The pressure is varied for AlGa3B2N6 (Cm). The aim is a density of 5.337 g/cm³, with a tolerance of 0.010 g/cm³. UPET computes each run with PET-OMAD-S. The search is limited to the settings 0, 4, 8 and 12 GPa.

We start at 0 GPa. The result is 5.075 g/cm³.

The value so far is too low. We know that pressure raises the density. The next setting is therefore 4 GPa. It gives 5.167 g/cm³.

The linear estimate from the last two runs is about 11.4 GPa. We run the nearest setting, 12 GPa. The result is 5.334 g/cm³.

This is close enough. The search is complete after three runs.